What strain along [0001] under uniaxial stress gives CdZnS2 (R3m) the mean nearest-neighbour distance we are after

You wanted to know what strain along [0001] under uniaxial stress brings the mean nearest-neighbour distance of CdZnS2 (R3m) to 2.407 Å, give or take 0.001 Å. I ran PET-OMat-S calculations in UPET to find out. We can run at -2.4, -1.6, -0.8 and 0 %, but not at anything in between or beyond those.

To begin with I did a run at 0 % and got 2.411 Å. So far the value had come out too high. As stretching a crystal usually moves its atoms apart, the sensible next step was -0.8 %, and that run gave 2.407 Å. That falls within the tolerance, so no further runs were needed.